This section describes a search: at which strain along [010] under uniaxial stress does the volume per atom of Ba2HfTiO6 (Pmm2) come to 13.741 Å³, within 0.008 Å³? The calculations were done with PET-OMAD-S, using UPET 0.3.1. The choice is limited to 0, +0.75, +1.5 and +2.25 %. Runs at other settings are not possible.

Our starting point is 0 %, which gives 13.586 Å³. The result so far is too low, and stretching a crystal usually gives it more volume. On that basis the search continues with +1.5 %, which returns 13.684 Å³. From the last two runs, a linear estimate gives about +2.37 %. At +2.25 %, the nearest available setting, the result is 13.736 Å³. This meets the target of 13.741 Å³ within the tolerance, so no further runs are needed.